### The density of TiSiC2 (P6_3mc) and the pressure needed to hit the target

I wanted to find the pressure at which TiSiC2 (P6_3mc) has a density of 3.58 g/cm³ (tolerance 0.01 g/cm³), so I ran the chgnet package with CHGNet 0.3.0 at several settings. Of all the settings, only 0, 4, 8 and 12 GPa are open to me for runs.

At 8 GPa, the first result was 3.76 g/cm³. The last result was too high, and since pressure raises the density, 0 GPa was the sensible next setting. That run gave 3.58 g/cm³. That falls within the tolerance, so I did not need further runs. It took two runs in all.